Searching crystals that contain phosphorus for a target density of states near the Fermi level

The task is to find, among 12 crystals that contain phosphorus, a crystal whose density of states near the Fermi level is 0.415 states/eV per atom within 0.010 states/eV per atom. Calculations with PBEsol+SOC in GPAW treat one candidate after another. Before these calculations, the crystal structures had been relaxed with r2SCAN. Below, the mean atomic mass is listed for each candidate. These values are already known.

```
candidate  structure  mean atomic mass (u)
TaVWP3            Cm                    85
TaReWP3           Cm                   107
TaNbWP3           Cm                    92
Ca2LaPC         P4mm                    52
WP2             C2/m                    82
NbP          WC type                    62
Ga4PN3          P3m1                    44
ScBP2          P-3m1                    29
TaWMoP3           Cm                    92
InBP2          P-3m1                    47
ScP2S4I       P4/mmm                    45
AlGa2Sb2P       P3m1                    73
```

Previous work on crystals that contain phosphorus shows that their mean atomic masses and densities of states near the Fermi level mostly increase together, which guides the selection.

Starting with TaNbWP3, we obtain a density of states near the Fermi level of 0.357 states/eV per atom.

This is too low, so a crystal with a higher mean atomic mass is next: TaReWP3, with 107 u. It gives 0.417 states/eV per atom.

The search stops here, since this crystal meets the requirement. It took two runs.